Objective: the biaxial strain in the (0001) plane at which TaSnSe4 (P-3m1) has a mean nearest-neighbour distance of 2.6342 Å, to within 0.0020 Å. Method: PBE+D3(BJ) as implemented in VASP. Calculations are available only at the following settings: -3, -1.5, 0, +1.5 and +3 %.

The first setting, 0 %, yields 2.6564 Å. The result so far is too high. Given that stretching a crystal usually moves its atoms apart, -1.5 % is chosen next and yields 2.6450 Å. From a straight line through the last two runs, the target lies at about -2.9 %. The run at -3 %, the closest available setting, gives 2.6337 Å. This agrees with the target within the tolerance. The search ends after three runs.